Question: which of 8 crystals of space group C222 has a band gap of 4.7 eV, within 0.2 eV? Band gap was calculated one candidate at a time with PW91 in GPAW 26.7.0. Structures were not relaxed at this level but taken from a PBEsol relaxation.

Known beforehand for each candidate is its mean atomic mass:

| candidate | mean atomic mass (u) |
|---|---|
| GeC2O6 | 21.41 |
| Sc2NbVAl4Sb4 | 69.06 |
| Si2GeO6 | 24.98 |
| YScTa2Ga4As4 | 89.53 |
| TiSi3O8 | 21.68 |
| Al2SbAs | 62.66 |
| Hf3TiO8 | 59.28 |
| Zr3TiO8 | 37.46 |

For crystals of space group C222, previous results show a trend: higher mean atomic mass, mostly smaller band gap. The choice of candidates follows it. First candidate: YScTa2Ga4As4, with a band gap of 0.0 eV. Too low, so next a crystal with a lower mean atomic mass: Si2GeO6 (24.98 u), which gives 4.7 eV. That is close enough to 4.7 eV to be within the tolerance, so this crystal is the one sought.